# Screening crystals that contain chlorine by refractive index

Question: which of 10 crystals that contain chlorine has a refractive index of 1.769, within 0.020? The refractive index is calculated one candidate at a time with PBEsol in VASP 6.6.1. The calculations used structures previously relaxed with PBE. Each candidate's band gap is already known from earlier calculations, as listed below.

```
candidate,structure,band gap (eV)
Rb2ZrCl6,Fm-3m,3.58
Cs2ZrCl6,Fm-3m,3.65
Rb2SnBr3Cl3,Fmm2,1.62
PbCl2,rutile,2.99
Cs2AgSbCl6,Fm-3m,1.28
Rb2BrCl,P4/mmm,3.92
SrPbCl4,R-3m,4.01
CsKTeCl6,F-43m,2.62
Cs2AgAsCl6,Fm-3m,1.20
K2NaCl3,P-3m1,4.81
```

Earlier results for crystals that contain chlorine show that those with a larger band gap mostly have a lower refractive index. This guides the choice of the next candidate.

The search starts at K2NaCl3, which gives a refractive index of 1.549. Too low, so a crystal with a smaller band gap is next: Rb2ZrCl6 (band gap 3.58 eV). It gives 1.681. A linear estimate puts the target at a band gap of about 2.76 eV. CsKTeCl6 comes nearest with 2.62 eV and yields 1.780. This crystal is the one that was looked for, and the search ends.